This section records a search for the pressure that brings the density of LiICl2 (R-3m) to 3.5 g/cm³, with a tolerance of 0.1 g/cm³. All runs use PET-OMat-S+D3(BJ) in UPET. Calculations are available only at the following settings: 0, 1.5, 3 and 4.5 GPa.

At 3 GPa, the first run yields 3.3 g/cm³.

It is known that pressure raises the density. With the current value too low, the next run therefore uses 4.5 GPa and returns 3.5 g/cm³.

With 3.5 g/cm³ at 4.5 GPa, the target is reached.